**Biaxial strain in the (001) plane as a control on the mean nearest-neighbour distance of Mn3PtN (P-4m2)**

We sought the biaxial strain in the (001) plane at which the mean nearest-neighbour distance of Mn3PtN (P-4m2) reached 2.033 Å to within 0.003 Å, using PBEsol calculations in VASP 6.6.1. Runs were possible only at -3.6, -2.4, -1.2 and 0 %.

We started at -2.4 %, which gave 2.040 Å. Because stretching a crystal usually moves its atoms apart, and the value so far was too high, we moved to -3.6 %. It gave 2.027 Å. The target of 2.033 Å fell between the results of two adjacent settings, -3.6 % and -2.4 %. Neither was within the tolerance, so the search found no setting. The closest result, 2.027 Å, came from -3.6 %. A linear estimate placed the target near -3.0 %.